The band gap of ZnSnO3 (R3c) is to be brought to 3.078 eV, within 0.008 eV, by adjusting the strain along [0001] under uniaxial stress. Each run is an HSE06 calculation in VASP. The crystal structures had previously been relaxed with r2SCAN. Calculations are available at the following settings only: 0, +0.75, +1.5 and +2.25 %.

The initial run is made at 0 % and gives 3.136 eV.

At the extreme setting used first, the value was too high. This leaves only the settings on one side to be tried. The run at +1.5 % gives 3.054 eV.

Drawing a straight line through the two latest results gives roughly +1.06 %. The run is made at +0.75 %, the nearest available, and returns 3.096 eV.

Settings +0.75 % and +1.5 %, which are neighbours, give results either side of 3.078 eV, and neither lies within the tolerance, so no setting is found. The closest result is that of +0.75 %, namely 3.096 eV. A straight-line estimate puts the target at about +1.07 %.